Among crystals of two elements, a crystal with the wanted band gap

The task is to find, among 13 crystals of two elements, a crystal with a band gap of 5.83 eV within 0.10 eV. We calculate one candidate after another with LDA, using the unnamed code. For every candidate, the mean atomic mass is already known. The table shows these values.

```
candidate     structure  mean atomic mass (u)
GdN             WC type                  85.6
TaN               P-6m2                  97.5
CaO         zinc blende                  28.0
Zn3Pd            I4/mmm                  75.6
Al2O3              Pbcn                  20.4
Re2C           P6_3/mmc                 128.1
TaRu          CsCl type                 141.0
KF               P4/mmm                  29.0
ZrSi2              Cmcm                  49.1
P3N5               C2/c                  20.4
SrO2               Pnma                  39.9
K2S        antifluorite                  36.8
Cu2As            P4/nmm                  67.3
```

Among crystals of two elements, a higher mean atomic mass mostly goes with a smaller band gap, according to earlier results. This guides which candidate I pick next.

Our first calculation treats GdN and gives a band gap of 0.21 eV. Because the result is too low, we move to a lower mean atomic mass and choose Al2O3 (20.4 u). Its result is 5.89 eV. The result falls within the tolerance, so this is the crystal the search is after.